Screening crystals of four elements for a chosen minimum direct gap

The problem is to find which of 15 crystals of four elements has a minimum direct gap of 0.8 eV, within 0.2 eV. The minimum direct gap is calculated with HLE16 in VASP 6.6.1, for one candidate at a time. Before these calculations, the structures were relaxed with a different method, r2SCAN.

The mean atomic mass of each candidate is already known and is listed below.

\begin{tabular}{lrr}
\hline
candidate & structure & mean atomic mass (u) \\
\hline
Sc2SiSnO7 & Cm & 32 \\
Al2Ga3InN6 & P-4m2 & 38 \\
Mg2GaAuS4 & I-42m & 55 \\
Mg2GaAgS4 & I-42m & 44 \\
Sc2GeSnO7 & Cm & 36 \\
LiScRhSb & F-43m & 69 \\
Al2Ga4Sb3As3 & P3m1 & 77 \\
Ba2ZnWO6 & Fm-3m & 62 \\
Zn3CdSeS3 & P3m1 & 60 \\
In6SbAsP4 & C222 & 84 \\
Sc2TiSnO7 & Cm & 33 \\
Hf2AlPt2Sb & I-42d & 149 \\
Sr2ZnWO6 & I4/m & 52 \\
YAl2Ga3N6 & P-4m2 & 36 \\
Al6SbAsP4 & C222 & 40 \\
\hline
\end{tabular}

The choice is guided by a tendency seen in earlier results for crystals of four elements: a higher mean atomic mass mostly goes with a smaller minimum direct gap.

For Mg2GaAgS4, the first candidate, the minimum direct gap is found to be 3.6 eV. Too high a value calls for a higher mean atomic mass. The next candidate is In6SbAsP4, at 84 u, and it yields 0.5 eV. A straight line through the last two results puts the target at a mean atomic mass of about 80 u. Of the remaining candidates, Al2Ga4Sb3As3 comes nearest (77 u), and it gives 0.2 eV. The result for Al2Ga4Sb3As3 does not follow the expected tendency, moving away from the target. We conclude that the mean atomic mass is not all that counts and carry on. As the result is too low, we proceed to Ba2ZnWO6, whose mean atomic mass of 62 u is lower. The calculation gives 3.0 eV. A linear estimate from the last two results places the target near a mean atomic mass of 74 u. The closest remaining candidate is LiScRhSb, with 69 u. It yields 1.0 eV. The result matches the target of 0.8 eV within the tolerance, so this is the crystal we were looking for.